Aim: find among 10 crystals of space group I-4m2 that contain arsenic one whose minimum direct gap is 0.17 eV, within 0.04 eV. Candidates are run one by one with LDA in FLEUR MaX-R8.1. The geometries used here come from an earlier relaxation with PBEsol. The mean atomic mass is available for all the candidates, as follows.

| candidate | mean atomic mass (u) |
|---|---|
| Al2GaSbAs2 | 65.88 |
| AlGa2As2P | 57.87 |
| AlIn2AsP2 | 65.58 |
| AlGa2As3 | 65.20 |
| GaB2SbAs2 | 60.49 |
| Al2GaAs3 | 58.08 |
| AlIn2As2P | 72.91 |
| Al3Sb2As | 66.56 |
| Al5SbAs4 | 55.64 |
| AlGa2SbAs2 | 73.01 |

The choice is steered by earlier results for crystals of space group I-4m2 that contain arsenic, in which mean atomic mass and minimum direct gap mostly move in opposite directions, a higher mean atomic mass going with a smaller minimum direct gap.

A first run on Al2GaAs3 returns a minimum direct gap of 1.10 eV.

That is too high, so a crystal with a higher mean atomic mass is next: AlGa2SbAs2, whose mean atomic mass is 73.01 u. It gives 0.15 eV.

That matches the target of 0.17 eV. Search closed after two runs.